Here the share of Zn replaced by Hg is varied until the calculated shear modulus of ZnTe (zinc blende) lies within 0.5 GPa of 15.3 GPa. All runs use PBEsol in Quantum ESPRESSO 7.5. Calculations are limited to a fixed set of settings, namely 0, 25, 50, 75 and 100 %.

A first calculation at 100 % yields 13.8 GPa. With the starting setting at the edge of what is available and its result below the target, the search can only proceed in one direction. It moves to 75 %, where the calculation returns 15.4 GPa.

Since the result falls inside the tolerance, the search is complete after two runs. If the results are interpolated, exactly 15.3 GPa corresponds to a setting of about 76.6 %.